For 12 crystals that contain calcium, the aim is to find one with a bulk modulus of 31 GPa (tolerance 3 GPa). The bulk modulus was obtained one candidate at a time, using SevenNet-l3i5 in SevenNet. Earlier calculations provide formation energy for all candidates, as summarised below.

| candidate | structure | formation energy (eV/atom) |
|---|---|---|
| Ca3Ag2 | P4/mbm | -0.2967 |
| Ca2TaBiO6 | P2_1/c | -2.4618 |
| CaCuSe2 | P4/mmm | -0.8934 |
| Ca3In2 | P4/mbm | -0.4041 |
| Ca9Ge2SnO3 | P-3m1 | -1.5871 |
| Ca2ZnGe | Fmmm | -0.4534 |
| CaMg4PbS6O24 | P-3 | -1.9140 |
| Ca4Zr4S11O | P1 | -1.8282 |
| CaHgF4 | Cmmm | -2.6780 |
| CaTi2GeO6 | Fm-3m | -2.5157 |
| Na3CaLaSe4 | P-43m | -1.3449 |
| SrCa2As2 | P-3m1 | -1.1694 |

Earlier results for crystals that contain calcium indicate that those with a higher formation energy mostly have a lower bulk modulus, and the choice was guided by this.

A first calculation for CaHgF4 yields 61 GPa. Too high a value is obtained, so the search moves to a higher formation energy. CaMg4PbS6O24, at -1.9140 eV/atom, gives 43 GPa. A linear estimate from the last two results places the target near a formation energy of -1.4047 eV/atom. The closest remaining candidate is Na3CaLaSe4, at -1.3449 eV/atom, which gives 37 GPa. Taking the last two results as a straight line, the target corresponds to a formation energy of roughly -0.7758 eV/atom. CaCuSe2 (-0.8934 eV/atom) is the nearest remaining candidate, and 48 GPa is obtained for it. For CaCuSe2, the result went the wrong way despite its formation energy. Other factors besides formation energy clearly play a part, so further candidates are calculated. As the result is above the target, Ca2ZnGe was chosen next for its higher formation energy (-0.4534 eV/atom). This gives 39 GPa. To bring the result down, Ca3Ag2 was tried, having a higher formation energy of -0.2967 eV/atom. It gives 33 GPa. The search therefore stops here, since this is the crystal that was sought.